# Band gap across crystals that contain magnesium: progress toward a match

Using PBEsol in CP2K 2026.2, we searched among 11 crystals that contain magnesium for one whose band gap is 2.5 eV, allowing a deviation of 0.2 eV, and calculated the candidates one by one.

For each of the candidates, the volume per atom is available from previous calculations, as shown below.

| candidate | structure | volume per atom (Å³) |
|---|---|---|
| Mg3SeO2 | P-3m1 | 12.845 |
| MgHfO3 | R-3 | 11.458 |
| MgSnO2 | P-4m2 | 15.997 |
| Mg2SnO4 | spinel | 11.689 |
| Mg2ZnAs2 | I4/mmm | 23.527 |
| MgCuBi | half-Heusler | 21.968 |
| SrMg2O3 | Immm | 12.255 |
| MgAlMo4 | C2/m | 16.076 |
| MgTaNbO6 | P4_2nm | 11.484 |
| Mg2ZnN2 | I4/mmm | 12.159 |
| CsRbMg2F6 | P4/mmm | 14.367 |

Earlier results for crystals that contain magnesium show that those with a larger volume per atom mostly have a smaller band gap, and this was used to guide the choice of candidates.

A first calculation, for Mg2SnO4, yielded a band gap of 1.9 eV.

This is too low, so we turned next to a crystal with a smaller volume per atom, namely MgHfO3, whose volume per atom is 11.458 Å³. It gave 5.1 eV.

This is too high, so we turned next to a crystal with a larger volume per atom, namely MgTaNbO6, whose volume per atom is 11.484 Å³. It gave 2.4 eV.

That matches the target of 2.5 eV, and the search was complete.